Which of 10 crystals that contain silicon has a band gap of 2.194 eV, within 0.100 eV? The candidates are calculated one by one with v2-sregTM in VASP. All values refer to crystal structures that had been relaxed with HSE06 in an earlier step.

The mean atomic mass of each candidate is already known and is listed below.

```
candidate           mean atomic mass (u)
TiSiO4 (F-43m)                        23
ZrSiGeSnO8 (I-4m2)                    37
SiSe2 (C222_1)                        62
ZnSiN2 (Pna2_1)                       30
SiO2 (C222_1)                         20
Zr2SiGeO8 (I-4m2)                     34
SiGeSn2O8 (I-4m2)                     39
HfSiO4 (F-43m)                        45
MgSiAs2 (I-42d)                       51
ZrSiO4 (F-43m)                        31
```

Earlier results for crystals that contain silicon show that those with a higher mean atomic mass mostly have a smaller band gap. This guides the choice of candidates.

The first crystal calculated is TiSiO4, with the result 4.383 eV. This is too high, so a crystal with a higher mean atomic mass is taken next: HfSiO4, whose mean atomic mass is 45 u. It gives 4.794 eV. The result for HfSiO4 does not follow the rule of thumb, as it moved away from the target. The mean atomic mass is therefore not all that matters, and the search is continued. As the value exceeds the target, the next candidate is chosen with a higher mean atomic mass. This is SiSe2 (62 u), which yields 2.147 eV. This identifies the crystal sought, after three runs.